**Search over strain along [010] under uniaxial stress for the density of TaNb7N8 (Pmm2)**

The question was at which strain along [010] under uniaxial stress the density of TaNb7N8 (Pmm2) reached 9.10 g/cm³, within 0.01 g/cm³. It was answered with r2SCAN calculations in VASP 6.6.1. Runs were available for 0, +1.5, +3 and +4.5 %, and only for these.

The first run, at 0 %, gave 9.19 g/cm³. It is known that stretching a crystal usually lowers its density. With the value too high, +3 % was chosen next and gave 9.02 g/cm³.

A linear estimate from the last two runs put the target at about +1.6 %. The run was made at +1.5 %, the closest setting available, and gave 9.10 g/cm³. This was within the tolerance, and the search ended after three runs.